Search over 11 crystals of space group P6_3mc for a c-axis lattice thermal conductivity at 300 K of 22.36 W/(m K), within 4.00 W/(m K). Method: PET-OMat-S. Program: UPET. One candidate per run.

The mean atomic mass is known for all candidates and is given here.

```
candidate  mean atomic mass (u)
ZnBeS2                    34.63
Al3BN4                    18.47
GaAl3N4                   25.84
CdZnS2                    60.48
LiMgSb                    51.00
SiC                       20.05
ZnHgS2                    82.52
LiBeSb                    45.90
LiZnSb                    64.69
AlB3N4                    14.43
ZnS                       48.72
```

For crystals of space group P6_3mc, earlier results indicate that the c-axis lattice thermal conductivity at 300 K is mostly lower where the mean atomic mass is higher. The search uses this to decide which candidate to try. Run 1 is AlB3N4. Its c-axis lattice thermal conductivity at 300 K comes out as 64.84 W/(m K). This is too high. The next candidate is GaAl3N4, whose mean atomic mass is higher, at 25.84 u. It gives 104.31 W/(m K). The result for GaAl3N4 moved away from the target, against the rule of thumb. So the mean atomic mass is not all that counts. The search goes on. With the last result too high, ZnS follows (mean atomic mass 48.72 u, which is higher), and it gives 25.04 W/(m K). This is the crystal searched for. The search ends.